### Finding the share of S replaced by Se that gives CdS (zinc blende) its target lattice parameter a

We want the share of S replaced by Se at which the lattice parameter a of CdS (zinc blende) comes to 6.004 Å, give or take 0.010 Å. Calculations with r2SCAN in VASP should tell us. Keep in mind that the calculations can only be done at 0, 25, 50, 75 and 100 %.

Our first run is at 75 %. It comes out at 6.074 Å. That is too high, and one run does not show which way to move, so the second run goes at 50 %. It gives 6.010 Å. That result is within the tolerance, which wraps up the search after two runs.